## Finding the biaxial strain in the (001) plane that gives TaNb3As2P2 (Cm) a chosen mean nearest-neighbour distance

For TaNb3As2P2 (Cm), we look for the biaxial strain in the (001) plane that gives a mean nearest-neighbour distance of 2.5446 Å within 0.0009 Å. The mean nearest-neighbour distance is calculated with PET-OMat-S+D3(BJ), using UPET 0.3.1. For this question, the set of allowed settings is fixed: 0, +0.75, +1.5 and +2.25 %.

We start at 0 %. The result is 2.5383 Å. At this point the result is too low. It is known that stretching a crystal usually moves its atoms apart. Applying this, the next setting is +0.75 %, and the run gives 2.5449 Å.

The value is close enough to the target of 2.5446 Å, so no further run is needed. An interpolation between the runs places exactly 2.5446 Å at about +0.716 %.